Searching point defects in crystals that contain germanium for a given maximum gap near the Fermi level

Problem: from 14 point defects in crystals that contain germanium, find a crystal with a maximum gap near the Fermi level of 0.6 eV (tolerance 0.1 eV). The maximum gap near the Fermi level is computed with PBE in VASP for one candidate at a time. Earlier calculations give the following values of distance to the site's neighbours for the candidates.

```
candidate   crystal structure                                                            defect  mean distance to neighbours (Å)
Si3Ge3N8                 R-3m                                         C-doped, cell of 28 atoms                            1.957
Be2SiGeAs4                I-4                                        Ga-doped, cell of 40 atoms                            2.459
SiGe3N4O2                  P1                                         S-doped, cell of 30 atoms                            2.292
SiGeSnN4                   Pm                                        Ga-doped, cell of 28 atoms                            1.895
Si3GeC4                  P3m1                                         B-doped, cell of 32 atoms                            1.966
Mg4GeSnO8                P3m1                                        Zn-doped, cell of 28 atoms                            2.259
HfGeO4                 I4_1/a                                                            25% Al                            1.813
MgZnGe2O6                  R3                                                            25% Ga                            2.002
Si5GeN8                    Cc                                         C-doped, cell of 28 atoms                            1.839
Si4Ge                    Imma                                        In-doped, cell of 30 atoms                            2.556
Si7Ge                   P-4m2  B-doped, −3% biaxial strain in the (001) plane, cell of 32 atoms                            2.071
Si3Ge                      Pm                                        Ga-doped, cell of 24 atoms                            2.420
TiGe2SnO6                 R3m                                        Nb-doped, cell of 40 atoms                            2.029
ZrTiGe2O8                Immm                                        Al-doped, cell of 36 atoms                            1.956
```

For point defects in crystals that contain germanium, earlier results suggest that a larger distance to the site's neighbours usually comes with a smaller maximum gap near the Fermi level, so the choice follows that trend. The first candidate is S-doped SiGe3N4O2. Its maximum gap near the Fermi level comes out as 2.0 eV. The last value is too high. Choosing a larger distance to the site's neighbours leads to In-doped Si4Ge, with a distance to the site's neighbours of 2.556 Å, which gives 0.3 eV. The last two points, taken on a straight line, give about 2.509 Å as the distance to the site's neighbours for the target. The nearest remaining crystal is Ga-doped Be2SiGeAs4, at 2.459 Å, and it yields 0.6 eV. The search ends here after three runs: this crystal meets the target.